### Crystals that contain nickel screened for a target phonon-limited resistivity at 300 K

Among 8 crystals that contain nickel, the task is to find one with a phonon-limited resistivity at 300 K of 10.6 μΩ cm, within 0.7 μΩ cm. The phonon-limited resistivity at 300 K is calculated with r2SCAN in the unnamed code, one candidate at a time.

For each candidate, the Drude plasma energy has been calculated before. These values are collected in the table below.

```json
[
  {"candidate": "Al3NiCu2 (P-3m1)", "Drude plasma energy (eV)": 6.7},
  {"candidate": "AlNiRh (P3m1)", "Drude plasma energy (eV)": 5.5},
  {"candidate": "In3Ni2Cu (Cmmm)", "Drude plasma energy (eV)": 5.6},
  {"candidate": "Al2NiPt (Heusler)", "Drude plasma energy (eV)": 7.4},
  {"candidate": "NiIrGe (P4/nmm)", "Drude plasma energy (eV)": 3.7},
  {"candidate": "Sr2NiCuSb2 (P-6m2)", "Drude plasma energy (eV)": 3.2},
  {"candidate": "Ni2Pd2SiGe (P4mm)", "Drude plasma energy (eV)": 3.6},
  {"candidate": "In3NiAg (P3m1)", "Drude plasma energy (eV)": 5.3}
]
```

Since earlier results for crystals that contain nickel mostly pair a higher Drude plasma energy with a lower phonon-limited resistivity at 300 K, the Drude plasma energy of each candidate serves as a guide to its phonon-limited resistivity at 300 K.

A first calculation for Al3NiCu2 gives a phonon-limited resistivity at 300 K of 6.3 μΩ cm. Since the value is too low, the next choice is In3Ni2Cu, with a lower Drude plasma energy of 5.6 eV. The result is 7.4 μΩ cm. That is too low. A candidate with a lower Drude plasma energy is needed, so In3NiAg (5.3 eV) comes next and gives 10.2 μΩ cm. That value is close enough to 10.6 μΩ cm, so this crystal is the one sought, found after three runs.